## Determination of the pressure that yields a prescribed band gap in GaAlN2 (P3m1)

A sequence of runs with PBEsol in VASP is carried out to identify the pressure at which the band gap of GaAlN2 (P3m1) equals 3.061 eV within 0.020 eV. The settings considered here are restricted to 0, 3, 6, 9 and 12 GPa.

The first run, at 0 GPa, yields 2.839 eV. The first calculation used the setting at one end of the range and gave a value below the target. The search was accordingly restricted to the remaining side, where 3 GPa yielded 2.947 eV.

A straight line through the last two runs reaches the target at about 6.2 GPa. The nearest available setting, 6 GPa, gives 3.049 eV. This lies within the tolerance, and the search was concluded after three runs.